For WBi2O6 (Aea2), we look for the strain along [001] under uniaxial stress that brings the effective hole mass to 3.871 mₑ, to within 0.200 mₑ, using PBEsol calculations in Quantum ESPRESSO. The available settings are limited to -1.6, -0.8, 0 and +1.6 %.

First up is 0 %, giving 4.314 mₑ. The value is too high so far. One run is not enough to tell which direction helps, so we try -0.8 % next, which gives 5.036 mₑ. Wrong direction. The next run goes to the other side, to +1.6 %, and gives 3.499 mₑ. No setting hits the target. 0 % and +1.6 % are neighbouring settings whose results bracket 3.871 mₑ, but neither is within tolerance. The closer one is +1.6 %, at 3.499 mₑ, and a straight line between the two results crosses 3.871 mₑ at about +0.87 %.

All of the runs above appear in the following table, in order of execution.

| strain (%) | hole mass (mₑ) |
|---|---|
| 0 | 4.314 |
| -0.8 | 5.036 |
| 1.6 | 3.499 |